# Selecting from bismuth-doped crystals a crystal of given change in volume per atom

The task is to find one of 9 bismuth-doped crystals whose change in volume per atom is 0.788 %, within 0.100 %. The change in volume per atom is obtained from calculations with LDA in VASP, made for a single candidate at a time. The table below gives the distance to the site's neighbours of every candidate, taken from earlier calculations.

```
candidate   crystal structure                                                                defect  mean distance to neighbours (Å)
HfSeS                    P3m1  Bi-doped, +1.5% biaxial strain in the (0001) plane, cell of 27 atoms                             2.93
Ag2SiTeO6                  R3                                            Bi-doped, cell of 40 atoms                             2.30
ZrTiPb2O6                P4mm                                            Bi-doped, cell of 40 atoms                             2.17
Si3Ge4Pb                 Amm2                                            Bi-doped, cell of 32 atoms                             2.68
LiAsO3                    R-3                                            Bi-doped, cell of 40 atoms                             2.08
SiGeSn2O8                C2/m                                            Bi-doped, cell of 36 atoms                             2.15
Ba2LiOsO6               Fm-3m                                            Bi-doped, cell of 40 atoms                             2.09
GeSn4Te4Se                 Cm                                            Bi-doped, cell of 30 atoms                             3.14
Ge6SnPb                  P3m1                                            Bi-doped, cell of 32 atoms                             2.79
```

Earlier results for bismuth-doped crystals show that those with a larger distance to the site's neighbours mostly have a smaller change in volume per atom. This guides the choice among the candidates. Taking Bi-doped Ba2LiOsO6 as the first candidate, we obtain a change in volume per atom of 2.966 %. Being too high, this points towards a larger distance to the site's neighbours. The candidate Bi-doped Si3Ge4Pb, with a distance to the site's neighbours of 2.68 Å, gives 0.847 %. This is the crystal that was sought, and the search ends here.